Calculations with PBEsol in VASP locate the strain along [111] under uniaxial stress that brings the minimum direct gap of ZnGa2O4 (spinel) to 2.46 eV, within 0.01 eV. The runs are restricted to 0, +1, +2 and +3 %.

A first calculation at 0 % yields 2.68 eV. A value above the target at the outermost setting leaves settings on one side only. The next, +1 %, yields 2.61 eV. A straight line through the last two runs reaches the target at about +3.1 %, and the nearest available setting, +3 %, gives 2.46 eV. The result matches the target of 2.46 eV within the tolerance, so the search ends after three runs.